Which biaxial strain in the (100) plane gives Ba2TaGaO6 (P4/mmm) a volume per atom of 13.395 Å³? The tolerance is 0.030 Å³. Runs with PBE+rVV10L in VASP settle this. Each run must use one of the settings -1.2, 0, +1.2 and +2.4 %.

The first run, at 0 %, gives 13.605 Å³. The result up to now is too high. The relevant fact is that stretching a crystal usually gives it more volume. This points toward -1.2 %. At -1.2 % the value is 13.384 Å³. The tolerance is met. The search is complete after two runs.